At which number of layers does the minimum direct gap of CdH2O2 (P-3m1) come to 2.46 eV, within 0.02 eV? I tried to answer this with r2SCAN+rVV10 calculations in VASP. The settings available to me were limited to 1, 2, 3 and 4 layers.

The first calculation, at 2 layers, comes out at 2.56 eV. The value is above the target. With only one point I cannot yet tell the direction, so my second run is at 4 layers, giving 2.39 eV.

Since 2 layers and 4 layers bracket the target, the next run is at 3 layers, in between. It gives 2.45 eV. That result lies within the tolerance, so three runs were all it took.

The table below lists every run I have just described, in the order in which I carried them out.

<table>
<tr><th>layers</th><th>minimum direct gap (eV)</th></tr>
<tr><td>2</td><td>2.56</td></tr>
<tr><td>4</td><td>2.39</td></tr>
<tr><td>3</td><td>2.45</td></tr>
</table>